**The biaxial strain in the (010) plane that gives NiSb2 (Pnnm) a chosen strain normal to the plane**

The question here is at which biaxial strain in the (010) plane the strain normal to the plane of NiSb2 (Pnnm) reaches 0.807 %, within 0.080 %. It is answered with r2SCAN calculations in the unnamed plane-wave code. For this question the available runs cover -1.6, -0.8, +0.8 and +1.6 % only.

A first calculation at +0.8 % returns −0.387 %. The value so far is too low, and since a crystal that is stretched in a plane usually gets thinner across it, the next setting to try is −0.8 %, which gives 0.399 %. A straight line through the last two runs reaches the target at about −1.63 %. The nearest available setting is −1.6 %, which gives 0.824 %. With this the result falls inside the tolerance, so no further runs are needed.